A lattice parameter c of 8.56 Å, within 0.01 Å, is targeted for Al3Cu2Ir (Fmm2) by varying the pressure. All runs were made in VASP 6.6.1 with r2SCAN. It should be kept in mind that calculations are possible at 0, 1.5, 3 and 6 GPa and at no other settings.

The first run, at 0 GPa, gives 8.59 Å.
The value so far is too high. Since pressure usually shortens the lattice parameters, the next run uses 1.5 GPa, which gives 8.56 Å.
That lies within the tolerance, and no further runs were needed.